## Searching over the strain along [11-20] under uniaxial stress for a wanted volume per atom of NbCrSi (P-62m)

We look for the strain along [11-20] under uniaxial stress at which NbCrSi (P-62m) has a volume per atom of 14.05 Å³. A result within 0.01 Å³ of this counts as a match. All runs use PBE in VASP. The settings available to us are limited to -0.8, 0, +0.8 and +1.6 %, so the search has to stay within these values.

The first run, at +0.8 %, gives 14.10 Å³. The value so far is too high. We know that stretching a crystal usually gives it more volume, so the next setting should lie on the side this points to. We try -0.8 %, which gives 14.01 Å³. If we draw a straight line through the last two results, it meets the target at roughly -0.09 %. We take the closest available setting, 0 %, and get 14.05 Å³. That result lies within the tolerance, and we can stop here. The search took three runs.